The question is this. At which strain along a shortest lattice vector under uniaxial stress does the band gap of PdPtSe2S2 (single layer) reach 1.14 eV, within 0.01 eV? We answer it with calculations using PBEsol in GPAW 26.7.0. The available settings are limited to 0, +0.75, +1.5 and +2.25 %. Other settings cannot be computed.

The search begins at 0 %, and this run gives 1.23 eV. The first setting tried was the outermost one available. The value it produced was too high. Only one direction is left open. The next run uses +0.75 % and returns 1.20 eV.

Following the straight line through the last two runs leads to about +2.25 %. So the next run is at +2.25 %, which yields 1.09 eV. A linear estimate from the last two runs puts the target at about +1.57 %. The closest setting we can use is +1.5 %, and it gives 1.14 eV. We are now within the tolerance, and the search is complete.